### Search among films with (100) faces for a target ionisation energy

Which of 9 films with (100) faces has an ionisation energy of 7.5 eV, within 0.1 eV? The ionisation energy is calculated for one candidate at a time, with PBE in SIESTA 5.4.2. The geometries were taken from an earlier relaxation with PBEsol. Values of the band gap from earlier calculations are given below for all candidates.

```json
[
  {"candidate": "AlGa4N5(100)", "crystal structure": "I-4", "film": "3.5 Å", "band gap (eV)": 1.058},
  {"candidate": "YSc2InN4(100)", "crystal structure": "I-4m2", "film": "4.6 Å", "band gap (eV)": 1.076},
  {"candidate": "SrHfO3(100)", "crystal structure": "I4/mcm", "film": "8.6 Å", "band gap (eV)": 3.858},
  {"candidate": "ZrO2(100)", "crystal structure": "–", "film": "8 Å, O at the surface", "band gap (eV)": 3.573},
  {"candidate": "Al3In2P5(100)", "crystal structure": "Imm2", "film": "8.0 Å", "band gap (eV)": 1.517},
  {"candidate": "LaClO(100)", "crystal structure": "P4/nmm", "film": "8.1 Å", "band gap (eV)": 4.350},
  {"candidate": "Ga2PN(100)", "crystal structure": "Pmn2_1", "film": "5.2 Å", "band gap (eV)": 1.567},
  {"candidate": "NaMgF3(100)", "crystal structure": "Pnma", "film": "5.5 Å", "band gap (eV)": 5.966},
  {"candidate": "K5Br2Cl3(100)", "crystal structure": "Immm", "film": "9.0 Å", "band gap (eV)": 4.538}
]
```

In the earlier results for films with (100) faces, the ionisation energy was mostly higher for crystals whose band gap is larger. This trend guided the order in which candidates were examined.

First, AlGa4N5(100) is calculated, giving an ionisation energy of 5.1 eV. With the result too low, K5Br2Cl3(100) is taken next, as its band gap of 4.538 eV is larger. It gives 5.5 eV. A crystal with a larger band gap is required, as the last value is too low. NaMgF3(100), whose band gap is 5.966 eV, yields 7.5 eV. The target 7.5 eV is thereby met, so this crystal was taken as the one looked for.